Goal: find the pressure at which NaSr2OsS6 (Fm-3m) has a lattice parameter a of 9.6727 Å within 0.0200 Å, using PBE calculations in SIESTA. Sampling is restricted to 0, 1.5, 3 and 6 GPa, with nothing in between.

A first calculation at 0 GPa returns 9.7782 Å.

Next is 1.5 GPa, chosen because pressure usually shortens the lattice parameters and the value so far is too high. It gives 9.6855 Å. This falls within the tolerance, so the search for 9.6727 Å ends with two runs.